Finding a crystal with the wanted band gap among crystals that contain aluminium

The question was which of 13 crystals that contain aluminium had a band gap of 4.954 eV, within 0.100 eV. I calculated the band gap for one candidate at a time with PBEsol in VASP 6.6.1. Values of mean nearest-neighbour distance for all candidates were available from earlier calculations, as follows:

\begin{tabular}{lrr}
\hline
candidate & structure & mean nearest-neighbour distance (Å) \\
\hline
Al9Ni & P-6m2 & 2.705 \\
Al4GaN5 & Imm2 & 1.897 \\
Y2VAlO7 & Cm & 1.824 \\
Al5GaP6 & Cm & 2.366 \\
Al4InN5 & R-3m & 2.067 \\
AlGaP2O8 & C2 & 1.577 \\
Al2BAs3 & I-4m2 & 2.301 \\
NaAl3Ag2O6 & C2/m & 2.069 \\
TaAl2SbO8 & P2 & 1.901 \\
Sc6AlGaN8 & C2 & 2.166 \\
Al2HgC2 & P-3m1 & 2.159 \\
ZrAl2PbO6 & P4/mmm & 1.985 \\
Al2CdS4 & I-4 & 2.299 \\
\hline
\end{tabular}

Among crystals that contain aluminium, earlier results showed mean nearest-neighbour distance and band gap mostly moving in opposite directions: a larger mean nearest-neighbour distance usually meant a smaller band gap. This guided the choice.

First I calculated Al2CdS4. Its band gap was 2.850 eV.

The result was below the target, so the next candidate needed a smaller mean nearest-neighbour distance. I chose Al4GaN5 (1.897 Å), which gave 3.058 eV.

That was too low, so I took a crystal with a smaller mean nearest-neighbour distance next: AlGaP2O8, with a mean nearest-neighbour distance of 1.577 Å. It gave 4.947 eV.

The result was within the tolerance, so the search among the crystals ended here after three runs.